Finding a target band gap among crystals of space group Fm-3m

Which of 12 crystals of space group Fm-3m has a band gap of 3.219 eV, within 0.200 eV? I calculated the band gap with HSE06@PBE in GPAW 26.7.0, one candidate at a time. All calculations start from structures that I relaxed earlier with PBE.

The mean atomic mass of each candidate is already known and is listed below.

| candidate | mean atomic mass (u) |
|---|---|
| KHf2BiO6 | 70 |
| Li6CdCl8 | 29 |
| Ba2LaTaO6 | 69 |
| Cs2NaInF6 | 52 |
| Cs2SiF6 | 45 |
| Rb2SnI6 | 117 |
| SrPb2TeO6 | 73 |
| NaPb2IO6 | 66 |
| Ba2TaAlO6 | 58 |
| Rb2GeF6 | 40 |
| Cs2NaBiF6 | 61 |
| K2ReBr6 | 83 |

For crystals of space group Fm-3m, earlier results indicate that a higher mean atomic mass mostly goes with a smaller value of band gap, and I chose the candidates with this in mind.

For the first candidate, Ba2LaTaO6, the band gap is 5.194 eV. Since the result is too high, the next candidate has a higher mean atomic mass. I chose K2ReBr6 (83 u), which gives 2.552 eV. The linear estimate from the last two results is a mean atomic mass of about 79 u. Among the remaining crystals, SrPb2TeO6 with 73 u is nearest, and its result is 3.540 eV. After three runs, the search ends without a match. From the results so far and the rule that guided the search, I expected the wanted crystal to have a mean atomic mass between 73 u and 83 u, but none of the untried candidates falls in that range. The closest result was that of SrPb2TeO6, at 3.540 eV.